### Finding the strain along [010] under uniaxial stress that gives MgGeO3 (Cmcm) the static permittivity we want

At what strain along [010] under uniaxial stress does the static permittivity of MgGeO3 (Cmcm) reach 22.3, to within 0.2? In this example we answer that question with r2SCAN calculations in the unnamed plane-wave code. We are limited to a fixed set of settings here, namely 0, +0.75, +1.5 and +2.25 %, so no other values can be chosen.

A first run at 0 % returns 20.5.

Because the first run was already at an extreme setting and came out too low, only settings in the other direction remain. We therefore move to +1.5 %, which gives 22.4. This is within the tolerance, so the search ends here.